Calculations with PBE+D3(BJ) in VASP 6.6.1 determine the biaxial strain in the (001) plane at which the density of CdSn5O6 (Pmm2) comes to 6.586 g/cm³, within 0.010 g/cm³. Runs are available only at -1, -0.5, 0, +0.5 and +1 %.

The search starts at 0 %, which gives 6.486 g/cm³.

So far the value was too low. The next setting, -0.5 %, lies on the side indicated by the fact that stretching a crystal usually lowers its density. Its result was 6.537 g/cm³.

By a straight line through the two latest values, the target lies at about -0.98 %. At -1 %, the nearest setting, the result is 6.586 g/cm³.

With 6.586 g/cm³ at -1 %, the target of 6.586 g/cm³ is met after three runs.